Target: an elastic constant C11 of 104.5 GPa, within 8.0 GPa, among 14 crystals that contain calcium. Candidates were calculated one by one with SevenNet-0 in SevenNet.

From earlier calculations, the candidates have the following formation energies:

```
candidate    structure  formation energy (eV/atom)
BaCaSn2O6       P4/mmm                      −2.169
Ca2Al3As3         P4mm                      −0.456
Ca2TiSnO6       P4/mmm                      −2.614
CaCu2Se2         P-3m1                      −0.841
Ca2TiNbO6       P4/mmm                      −2.894
CaLi2MgP2O8        P-3                      −2.638
Ca6SnO8          Fm-3m                      −2.765
SrCaNF             R3m                      −1.958
CaMg2Sn2S5      I4/mmm                      −1.089
CaTiBePb2       P4/nmm                       0.003
CaHgSO          P6_3mc                      −1.405
BaCaScNbO6          R3                      −3.087
CaTiS3            P4mm                      −1.471
Ca2MgSO6         Fm-3m                      −2.120
```

Going by earlier results for crystals that contain calcium, candidates with a higher formation energy should mostly have a lower elastic constant C11, so the choice is made on that basis. Starting with Ca2TiNbO6, we obtain 262.0 GPa. The result is above the target, so we moved to CaMg2Sn2S5, whose formation energy is higher at −1.089 eV/atom. It gives 87.7 GPa. From the last two runs, a linear estimate points to a formation energy of about −1.263 eV/atom. CaHgSO, with −1.405 eV/atom, is closest among the rest and yields 103.1 GPa. This is the crystal sought, so the search ends here.